This search went through 11 crystals that contain gallium to find one with a volume per atom of 29.86 Å³, within 0.70 Å³, with the volume per atom obtained for each candidate in turn from MACE-MPA-0 calculations in MACE 0.3.16.

The table below gives the mean atomic mass of every candidate, which was known beforehand.

```json
[
  {"candidate": "Zr3Ga2 (P4/mbm)", "mean atomic mass (u)": 82.62},
  {"candidate": "AlGa3As2P2 (Amm2)", "mean atomic mass (u)": 55.99},
  {"candidate": "GaSbSe3 (Immm)", "mean atomic mass (u)": 85.68},
  {"candidate": "GaInAsN (P3m1)", "mean atomic mass (u)": 68.37},
  {"candidate": "Sc3AlGaN5 (R3m)", "mean atomic mass (u)": 30.16},
  {"candidate": "Ga3As2N (P3m1)", "mean atomic mass (u)": 62.17},
  {"candidate": "GaCo4Ni3 (P4/mmm)", "mean atomic mass (u)": 60.19},
  {"candidate": "AlGaIn2Sb2As2 (Fmm2)", "mean atomic mass (u)": 89.96},
  {"candidate": "Ga2In2BiP3 (Cm)", "mean atomic mass (u)": 83.87},
  {"candidate": "Lu2Ga8Co (P4/mmm)", "mean atomic mass (u)": 87.88},
  {"candidate": "GaBi2SbTe6 (Cm)", "mean atomic mass (u)": 137.50}
]
```

Among crystals that contain gallium, earlier results indicated that the volume per atom was mostly larger where the mean atomic mass was higher. The search was guided by this.

1. The first candidate was GaSbSe3, whose volume per atom came out at 24.62 Å³.
2. The result was below the target, and we moved to a higher mean atomic mass with AlGaIn2Sb2As2 (89.96 u), which gave 29.63 Å³.

This was the crystal we had been looking for, and the search ended there.